Finding the pressure that gives ZnCdSeS (Pmm2) the wanted lattice parameter a

At what pressure does the lattice parameter a of ZnCdSeS (Pmm2) come to 3.9969 Å, within 0.0020 Å? This is settled by calculations with UPET 0.3.1 using PET-MAD-S 1.6. Calculations are available only at 0, 0.5, 1 and 1.5 GPa, so the answer has to be drawn from these settings.

The first run, at 0.5 GPa, gives 4.0153 Å. The result so far was too high, and since pressure usually shortens the lattice parameters, the next run used 1.5 GPa, which gave 3.9920 Å. Since the results at 0.5 GPa and 1.5 GPa bracket the target, 1 GPa, lying between them, is tried next and yields 4.0035 Å. The target of 3.9969 Å falls between the results for 1 GPa and 1.5 GPa, two neighbouring settings, and since neither is within the tolerance, the search concluded without a match. The closest result is that of 1.5 GPa, at 3.9920 Å, while a straight line between the two points meets the target at about 1.29 GPa.